Searching films that contain magnesium for a chosen density of states near the Fermi level

Among 10 films that contain magnesium, one with a density of states near the Fermi level of 0.44 states/eV per atom, within 0.01 states/eV per atom, is wanted. The calculations are done with r2SCAN in VASP, candidate by candidate.

From earlier calculations, the candidates have the following values of mean nearest-neighbour distance.

| candidate | crystal structure | film | mean nearest-neighbour distance (Å) |
|---|---|---|---|
| BaMgSi(100) | P4/nmm | 11.5 Å | 2.9385 |
| MgAg3(111) | Cu3Au type | 7.1 Å | 2.9057 |
| Mg2Cu2SnSb(100) | Pmn2_1 | 4.3 Å | 2.5721 |
| Mg2Pb(10-10) | CdI2 type | 5.9 Å | 2.9577 |
| BaMg2(10-10) | P6_3/mmc | 11.4 Å | 3.3113 |
| MgZn2(10-10) | P6_3/mmc | 4.5 Å | 2.6734 |
| MgTaN2(110) | P4/mmm | 4.4 Å | 2.0977 |
| MgGaIn2(110) | I-4m2 | 8.8 Å | 3.0543 |
| Mg2Cu3Si(10-10) | P6_3/mmc | 8.6 Å | 2.5201 |
| MgAlB4(100) | Immm | 9.1 Å | 1.9150 |

Among films that contain magnesium, earlier results suggest that the density of states near the Fermi level is mostly higher when the mean nearest-neighbour distance is larger. The search makes use of this trend.

For BaMgSi(100), the first candidate, the calculated density of states near the Fermi level is 0.18 states/eV per atom.

That is too low. Moving to a larger mean nearest-neighbour distance, we take BaMg2(10-10), whose mean nearest-neighbour distance is 3.3113 Å. Its result is 0.91 states/eV per atom.

Drawing a straight line through the previous two points, the target should be near a mean nearest-neighbour distance of 3.0713 Å. The nearest remaining candidate is MgGaIn2(110), at 3.0543 Å, which gives 0.43 states/eV per atom.

Since this is close enough to 0.44 states/eV per atom, we have found the crystal and stop here after three runs.